Using MACE-MPA-0 in MACE, we search for the biaxial strain in the (001) plane at which RhSb3 (Im-3) has a mean nearest-neighbour distance of 2.6276 Å, to within 0.0030 Å. Calculations are available only at -2.4, -1.2, 0, +1.2 and +2.4 %.

We begin at −2.4 %, which gives 2.6098 Å. It is known that stretching a crystal usually moves its atoms apart. As the result was too low, the search moved to 0 % and obtained 2.6435 Å.

The linear estimate from the last two runs places the target near −1.1 %. We run at −1.2 %, the closest available setting, and obtain 2.6260 Å. This value falls within the tolerance, and no further runs are needed.